## The minimum optical phonon frequency of crystals of space group P3m1 and the search for a target value

Among 12 crystals of space group P3m1, one with a minimum optical phonon frequency of 48 cm⁻¹ (tolerance 3 cm⁻¹) is sought. Each candidate is calculated in turn with PBE in the unnamed plane-wave code. Each candidate's mean nearest-neighbour distance, taken from earlier calculations, is listed below.

```
candidate    mean nearest-neighbour distance (Å)
Mg4SiSn3P8                                2.4187
CaZrSeC                                   2.2688
Sc2GaN3                                   2.0358
Mg6TeSe4S                                 2.5836
Mg4SiSn3As8                               2.5227
ZnCd3Te2Se2                               2.6773
Cd4SeS3                                   2.5794
Ge13Pb3                                   2.5513
NiPtSi                                    2.3413
Cd6TeSe4S                                 2.6700
Mg4SiSn3N8                                1.9562
ZnSn2Te2Se                                2.8360
```

For crystals of space group P3m1, earlier results link a larger mean nearest-neighbour distance mostly to a lower minimum optical phonon frequency. The next candidate is picked accordingly.

The first candidate is ZnCd3Te2Se2, with a minimum optical phonon frequency of 24 cm⁻¹.

Too low, hence Mg4SiSn3As8, with mean nearest-neighbour distance 2.5227 Å, which is smaller. It gives 32 cm⁻¹.

A straight line through the last two results puts the target at a mean nearest-neighbour distance of about 2.2135 Å. Nearest among those left is CaZrSeC (2.2688 Å), which gives 103 cm⁻¹.

The last two results, joined by a straight line, point to a mean nearest-neighbour distance near 2.4655 Å. Mg4SiSn3P8, at 2.4187 Å, comes nearest and gives 55 cm⁻¹.

Result: none found. The results so far and the search rule place the wanted mean nearest-neighbour distance between 2.4187 Å and 2.5227 Å, but no untried candidate lies in that range. Closest: Mg4SiSn3P8, with 55 cm⁻¹.